The aim is to find the share of Ge replaced by Si at which the density of SrEuGe4 (I-4m2) reaches 5.71 g/cm³, within 0.06 g/cm³. Calculations with PET-OMat-S in UPET are used to answer this. Because the runs were restricted to 0, 25, 50, 75 and 100 %, intermediate settings are not considered here.

Starting at 100 %, the calculation returns 4.45 g/cm³. Because the opening run at the extreme end of the range already produced a value below the target, the search could move in one direction only. At 75 % the result was 4.84 g/cm³. From a straight line through the latest two points, the target is expected at about 19 %. The next run therefore uses 25 %, the closest available setting, and yields 5.54 g/cm³. The direction of the last step was correct, but the target was not reached. Continuing to 0 % gives 5.83 g/cm³. The target 5.71 g/cm³ falls between the results for 0 % and 25 %, which are adjacent settings. Both miss the tolerance. Closest: 0 %, at 5.83 g/cm³. A straight line between the two results crosses the target near 10 %.

A complete record of the runs, in the order they were made, is given below.

| share replaced (%) | density (g/cm³) |
|---|---|
| 100 | 4.45 |
| 75 | 4.84 |
| 25 | 5.54 |
| 0 | 5.83 |